The pressure at which CdTe (wurtzite) reaches a desired change in volume per atom

At which pressure does the change in volume per atom of CdTe (wurtzite) reach -6.55 %, within 0.40 %? Calculations with PET-MAD-S 1.6 in UPET answer this. We can compute the crystal only at 1.5, 3, 4.5 and 6 GPa.

Starting at 6 GPa, we get -11.33 %.

The search starts at an extreme setting, and the value there is too low. That leaves only one direction to go. Setting 4.5 GPa comes next and yields -9.14 %.

A linear estimate from the last two results points to about 2.7 GPa. We run the closest setting, 3 GPa, and get -6.56 %.

The value falls inside the tolerance around the target, which ends the search after three runs.